We search for the strain along [001] under uniaxial stress that brings the density of LaYAl2O6 (I-42m) to 6.06 g/cm³ within 0.01 g/cm³, using PBEsol in the unnamed code. Runs are available at -4.5, -3, -1.5 and 0 % and at no other setting.

Our first run uses 0 % and returns 6.02 g/cm³.

It is known that stretching a crystal usually lowers its density. As the present result is too low, the search continues with -1.5 % and finds 6.05 g/cm³. That meets the target of 6.06 g/cm³ within the tolerance, and the search stops after two runs.